## Al2GaAs3 (P3m1): setting the in-plane stress by varying the biaxial strain in the (0001) plane

An in-plane stress of 3.420 GPa, within 0.400 GPa, is targeted for Al2GaAs3 (P3m1) by varying the biaxial strain in the (0001) plane. All runs were made in VASP with PBEsol. Calculations can be carried out at -2.4, -1.2, +1.2 and +2.4 % only.

Starting at -1.2 %, the result is -1.995 GPa. The value so far is too low. Since more stretching needs more tensile stress, the next run uses +2.4 %, which gives 3.504 GPa. This falls within the tolerance, so the search is complete after two runs. If the runs are interpolated, exactly 3.420 GPa corresponds to about +2.35 %.